Here we search for the pressure that brings the mean nearest-neighbour distance of InB3SbN3 (Pmm2) to 1.5874 Å within 0.0009 Å, using PBE+D3(BJ) in VASP. Keep in mind that runs are possible only at 0, 2, 4, 6 and 8 GPa.

The first run, at 0 GPa, gives 1.5985 Å.

At this point the value is too high. Recall that pressure usually brings the atoms closer together. Following this, we move to 2 GPa, which gives 1.5950 Å.

From the last two runs, a straight line suggests 6.3 GPa. We take the nearest available setting, 6 GPa, and obtain 1.5874 Å.

With this, we are within the tolerance of the target, and no further runs are needed.

Here are the runs from this section once more, in the order in which they were done.

```json
[
  {"pressure (GPa)": 0, "mean nearest-neighbour distance (Å)": 1.5985},
  {"pressure (GPa)": 2, "mean nearest-neighbour distance (Å)": 1.5950},
  {"pressure (GPa)": 6, "mean nearest-neighbour distance (Å)": 1.5874}
]
```